The question addressed here is at which biaxial strain in the (11-20) plane the mean nearest-neighbour distance of BaCd2P2 (P-3m1) reaches 2.7591 Å, within 0.0040 Å. It is answered by r2SCAN calculations in VASP. Calculations can be carried out only at -3, -1.5, 0, +1.5 and +3 %.

A first calculation at 0 % gives 2.7890 Å. The current value is too high. It is known that stretching a crystal usually moves its atoms apart. The search therefore moves to -1.5 %, which yields 2.7581 Å.

The result is within the tolerance, so the search is complete after two runs. From interpolation between the calculated points, a value of exactly 2.7591 Å corresponds to about -1.45 %.